This search looks for an ionisation energy of 6.18 eV, within 0.20 eV, among 13 films that contain caesium. Each candidate is calculated in turn with PBEsol in GPAW.

The following table lists the band gap of every candidate from earlier calculations.

| candidate | crystal structure | film | band gap (eV) |
|---|---|---|---|
| Cs2SnF6(11-20) | P-3m1 | 9.4 Å | 5.2 |
| Cs2TiBr3Cl3(11-20) | R3m | 14.8 Å | 1.7 |
| CsLaCdN2(100) | Cmc2_1 | 3.7 Å | 0.7 |
| CsSrBr3(001) | Pnma | 16.2 Å | 4.2 |
| Cs2SnBr6(111) | Fm-3m | 6.2 Å | 1.8 |
| CsCuO(100) | Cmcm | 5.9 Å | 0.8 |
| CsAuBr3(100) | I4/mmm | 7.6 Å | 1.4 |
| CsNiCl3(11-20) | P6_3/mmc | 14.2 Å | 0.6 |
| CsRbCl2(10-10) | P-3m1 | 16.0 Å | 4.5 |
| CsI(001) | rock salt | 3.8 Å | 3.9 |
| CsI3(010) | Pnma | 17.0 Å | 1.8 |
| CsPbBr3(010) | Pnma | 6.8 Å | 3.4 |
| CsTlP2S6(100) | Imm2 | 7.1 Å | 1.8 |

Earlier results for films that contain caesium show that a larger band gap mostly goes with a higher ionisation energy. This trend guides the choice of candidates. CsI(001) is calculated first. The result is 5.37 eV. The result undershoots. A larger band gap should help, so we take CsRbCl2(10-10) (4.5 eV). It returns 6.28 eV. This lies within the tolerance, so this crystal is the one looked for.